How to set the volume per atom so that B (diamond) reaches a chosen pressure

We want the volume per atom at which B (diamond) has a pressure of −11.7 GPa, give or take 2.0 GPa. The runs below use r2SCAN in VASP. You can't pick an arbitrary value here. Runs are possible only at 7.534, 7.664, 7.977, 7.998, 8.315, 8.997 and 9.33 Å³.

A first calculation at 8.315 Å³ comes out at 0.2 GPa. The value so far is too high. Since a smaller volume means a higher pressure, the next setting to try is 8.997 Å³, and that gives −12.1 GPa. That meets the target within the tolerance, and the search ends here. An interpolation between the runs puts exactly −11.7 GPa near 8.9748 Å³.